Locating a required density of states at the Fermi level among crystals that contain aluminium

The question is which of 11 crystals that contain aluminium reaches a density of states at the Fermi level of 0.34 states/eV per atom to within 0.01 states/eV per atom. Candidates are calculated one after another with r2SCAN in the unnamed code.

Values of mean nearest-neighbour distance from earlier calculations are given for all candidates in the table below.

```
candidate    structure  mean nearest-neighbour distance (Å)
Al7Pb             R-3m                               2.8212
AlP          NiAs type                               2.5195
HfAlW            P-6m2                               2.7270
TiAlW            P-6m2                               2.6323
Al4GeC2            R3m                               2.1219
AlP          rock salt                               2.5235
Al2AsP            R-3m                               2.5553
Al2BiP            R-3m                               2.6584
Al2SbP            R-3m                               2.6262
Al2GaBSbAs5        R3m                               2.3729
Al4SnC2            R3m                               2.1488
```

For crystals that contain aluminium, previous results show that the density of states at the Fermi level is mostly higher where the mean nearest-neighbour distance is larger. The next candidate is chosen with this in mind.

The first candidate is AlP (rock salt), and its density of states at the Fermi level comes out at 0.30 states/eV per atom. Too low. Moving to a larger mean nearest-neighbour distance, the search takes TiAlW, whose mean nearest-neighbour distance is 2.6323 Å, and obtains 0.40 states/eV per atom. A straight line through the last two results puts the target at a mean nearest-neighbour distance of about 2.5670 Å. Of the remaining candidates, Al2AsP (2.5553 Å) comes nearest, and it gives 0.29 states/eV per atom. The last two results, taken on a straight line, point to a mean nearest-neighbour distance of about 2.5903 Å. The next candidate is therefore Al2SbP (2.6262 Å), giving 0.33 states/eV per atom. This crystal is therefore the one sought, and no further candidates are examined.